Task: find the biaxial strain in the (100) plane that gave CrMoSi2 (P2_1) a volume per atom of 12.974 Å³, to within 0.030 Å³. The calculations were done with PBEsol in SIESTA. Only -1.6, -0.8, 0, +0.8 and +1.6 % were open to calculation, so the answer had to be chosen from among these values.

At 0 %, the first calculation gave 13.106 Å³. The result so far was too high. Since stretching a crystal usually gives it more volume, the next run used -1.6 %, which gave 12.836 Å³. The linear estimate from the last two runs was about -0.78 %. The closest setting available was -0.8 %, and it gave 12.968 Å³. This was within the tolerance of the target, and the search ended after three runs.